Calculations with PBE in GPAW are used to find the thickness of a film with (10-10) faces that brings the electron affinity of Ca2PbF6 (P-3m1) to 3.581 eV, within 0.080 eV. Calculations are available only at the following settings: 3.5, 7, 10.4 and 13.9 Å.

Starting at 7 Å, the value comes out as 2.301 eV. The result lies below the target, and one run cannot show which way to move. The run at 10.4 Å gives 2.146 eV. The value moved away from the target, so the next setting is 3.5 Å, on the opposite side. It yields 3.539 eV. With this value inside the tolerance, the search is complete after three runs.